Search for the biaxial strain in the (100) plane that gives Ba2HfTiO6 (Amm2) a target density

Target: a density of 6.95 g/cm³ for Ba2HfTiO6 (Amm2), within 0.01 g/cm³, reached by adjusting the biaxial strain in the (100) plane. Each run is a MACE-MPA-0 calculation in MACE. The available settings are limited to -1.5, -1, -0.5 and 0 %.

First, -1.5 % is tried, giving 7.09 g/cm³. So far the result is too high. It is known that stretching a crystal usually lowers its density. The next setting was therefore -1 %, which gave 7.04 g/cm³.

A straight line through the last two runs reaches the target at about -0.10 %. The nearest available setting, 0 %, gives 6.95 g/cm³. This is within the tolerance of the target, and the search ends.

All runs described above are listed below in the order in which they were made.

```
strain (%)  density (g/cm³)
-1.5                   7.09
-1                     7.04
0                      6.95
```